We determine the biaxial strain in the (110) plane at which KNbO3 (P4mm) has a volume per atom of 12.79 Å³. The tolerance is 0.04 Å³. Calculations use r2SCAN as implemented in VASP. Calculations are available only at -2, -1, 0, +1 and +2 %.

The first run, at 0 %, gives 12.97 Å³.
The result to date is too high. The next step follows from the fact that stretching a crystal usually gives it more volume. Setting −1 % gives 12.80 Å³.
This is within the tolerance, so no further run is needed.